## Minimum direct gap as a selection criterion for crystals that contain tellurium

This section describes a search among 14 crystals that contain tellurium for one whose minimum direct gap equals 2.29 eV, within 0.08 eV. Each candidate is calculated individually with HSE06 in VASP 6.6.1. The atomic positions and cell parameters were fixed at the result of a preceding relaxation with PBE.

The following table lists the candidates and their known mean atomic mass.

| candidate | structure | mean atomic mass (u) |
|---|---|---|
| Ba6GeTeN2 | P-6m2 | 105 |
| SrZrAg2Te4 | Cmm2 | 113 |
| InAgTeS | P1 | 96 |
| GeSn4Te4Se | R3m | 114 |
| ZnHgSnTe3 | P3m1 | 128 |
| Sc2TeO2 | I4/mmm | 50 |
| ZnPbTe2 | P-4m2 | 132 |
| Mg6TeSe5 | P3m1 | 56 |
| BeTe | zinc blende | 68 |
| Pb5Te4S | I4/mmm | 158 |
| Pb4Te3Se | R-3m | 161 |
| Zn2TeSe | P-4m2 | 84 |
| Rb2Te | antifluorite | 100 |
| Zn5TeS4 | I-4m2 | 58 |

For crystals that contain tellurium, previous results indicate that the minimum direct gap is mostly smaller where the mean atomic mass is higher. The next candidate is chosen on this basis.

Rb2Te is taken as the first candidate. The calculated minimum direct gap is 2.80 eV. This is too high, so a crystal with a higher mean atomic mass is chosen next: GeSn4Te4Se, with a mean atomic mass of 114 u. It gives 0.67 eV. Fitting a straight line to the last two points gives a mean atomic mass of roughly 103 u for the target. Among the candidates left, Ba6GeTeN2, with 105 u, is closest. Its result is 0.77 eV. No candidate remains to be evaluated within the expected interval. The results obtained and the selection rule place the mean atomic mass of the wanted crystal between 100 u and 105 u, and no untried candidate lies there. The nearest value found was 2.80 eV, for Rb2Te.